## A crystal with a chosen bulk modulus among crystals that contain gallium

To identify which of 12 crystals that contain gallium has a bulk modulus of 72.7 GPa within 8.0 GPa, we calculate the candidates one at a time with PET-MAD-S 1.6 in UPET. For each candidate, the formation energy is known from earlier calculations and appears in the table below.

| candidate | formation energy (eV/atom) |
|---|---|
| YAl4GaN6 (Cm) | -1.40 |
| Al2Ga3Sb3P2 (Imm2) | -0.32 |
| GaAlN2 (R-3m) | -0.83 |
| Al3GaSb3As (Pm) | -0.30 |
| GaIn6As7 (R3m) | -0.38 |
| GaIn2P3 (P3m1) | -0.39 |
| Ga3SbAsP (Cm) | -0.37 |
| Al2GaInSb4 (Amm2) | -0.23 |
| AlGaInSb3 (I4mm) | -0.01 |
| AlGa3Bi2As2 (P3m1) | -0.19 |
| GaB4N5 (R3m) | -0.94 |
| Ga3In3AsP5 (P3m1) | -0.40 |

In earlier results for crystals that contain gallium, the bulk modulus is mostly lower where the formation energy is higher. This guides which candidate we examine next.

We start with Ga3SbAsP, whose bulk modulus comes out at 62.0 GPa.

The value falls short of the target, and we choose GaIn2P3, whose formation energy is lower at -0.39 eV/atom. It gives 68.3 GPa.

GaIn2P3 meets the target with 68.3 GPa, after two runs.